Using the unnamed code at the LDA level, we search for the biaxial strain in the (0001) plane at which InSe (P6_3/mmc) attains a maximum zone-centre phonon frequency without LO shift of 221.89 cm⁻¹, to within 0.50 cm⁻¹. The settings considered here are limited to -0.8, 0, +0.8 and +1.6 %.

A first run is performed at 0 % and gives 228.95 cm⁻¹. With the result too high and only one point available, the trend cannot be inferred, so we also calculate at -0.8 %, obtaining 232.11 cm⁻¹.

A linear estimate based on the last two runs places the target near +1.79 %. The closest setting available is +1.6 %, which yields 222.18 cm⁻¹. As this matches 221.89 cm⁻¹ within the tolerance, the procedure is complete after three runs.